I sought the share of Sb replaced by As at which the shear modulus of Al2Ga2InSb5 (Cm) reaches 23.54 GPa within 0.50 GPa, using SevenNet-l3i5 calculations in SevenNet. Calculations can be carried out only at the following settings: 20, 60, 80 and 100 %.

The first run, at 80 %, gave 26.36 GPa. The result is too high, but one point cannot show the direction of change, so I added a run at 100 %. This gave 28.93 GPa. From a linear estimate through the last two points, the target should lie at roughly 58 %. I chose 60 % as the nearest available setting, which gave 23.22 GPa. With this value inside the tolerance, I stopped the search after three runs in total.